**Selecting among crystals that contain gallium by minimum direct gap**

This section records a search among 11 crystals that contain gallium for one with a minimum direct gap of 2.76 eV, with a tolerance of 0.20 eV. Candidates are calculated one after another with HSE06@PBE using GPAW 26.7.0. Each structure had first been relaxed with PBEsol.

Each candidate is listed below together with its mean atomic mass, which is already known.

```
candidate   structure  mean atomic mass (u)
GaAl3N4            Cm                  25.8
LiGaS2           P2_1                  35.2
NbGaO4           Cmmm                  37.8
GaInBP3          P3m1                  48.0
GaIn5P6         P-4m2                  69.1
AlGaIn3As5         Cm                  81.6
LiGaTe2         I-42d                  83.0
GaP          wurtzite                  50.3
Al2GaSbP2          Cm                  51.2
Al2GaInN4          Pm                  36.8
Al3GaO6            Pm                  24.7
```

Previous work on crystals that contain gallium shows that a higher mean atomic mass usually goes with a smaller minimum direct gap. Within crystals that contain gallium, this serves as a guide when choosing which candidate to calculate.

The first calculation, for GaIn5P6, yields 1.46 eV. The result is below the target, which points to a crystal with a lower mean atomic mass. Al2GaSbP2, whose mean atomic mass is 51.2 u, gives 1.40 eV. This goes against the rule of thumb: Al2GaSbP2 lies further from the target, showing that mean atomic mass is not the whole story. The search goes on. Since the result falls short of the target, Al2GaInN4 is chosen next for its lower mean atomic mass of 36.8 u. Its value is 2.86 eV. Being within the tolerance, this crystal satisfies the search, and no further candidates are examined.